We have 9 crystals of space group P3_121 and want one with a density of 2.1 g/cm³, give or take 0.3 g/cm³. The density is calculated with PBE, using the unnamed code, for one crystal at a time. For every candidate we already know the mean atomic mass, as the following table shows.

```
candidate	mean atomic mass (u)
Hf	178
InSb	118
HgO	108
NaP2	28
CdTe	120
In2P	87
RbH2	29
GeO2	35
Ru	101
```

Earlier results for crystals of space group P3_121 show that those with a higher mean atomic mass mostly have a higher density. We use this to guide the choice.

The search starts at InSb, and the density we obtain is 6.0 g/cm³. That is too high, so we turn to a crystal with a lower mean atomic mass: In2P, with 87 u. It gives 4.3 g/cm³. A straight line through the last two results puts the target at a mean atomic mass of about 47 u. Of the candidates left, GeO2 comes nearest, with 35 u, and it gives 4.0 g/cm³. Too high. We therefore choose NaP2, with a lower mean atomic mass of 28 u, and obtain 2.0 g/cm³. This crystal is the one we were looking for, since its result lies within the tolerance of the target.